In this example we ask at which biaxial strain in the (001) plane the volume per atom of In2O3 (Pbcn) reaches 12.412 Å³, within 0.010 Å³. We answer the question with calculations using r2SCAN in VASP. The available settings are limited to 0, +0.5, +1 and +1.5 %, and the answer must be sought among these.

We begin at +1 % and obtain 12.553 Å³. The current value is too high. From physics we expect the following: stretching a crystal usually gives it more volume. Following this, we continue with 0 % and obtain 12.415 Å³. This meets the target of 12.412 Å³: at 0 %, the value is 12.415 Å³. In total, two runs were needed.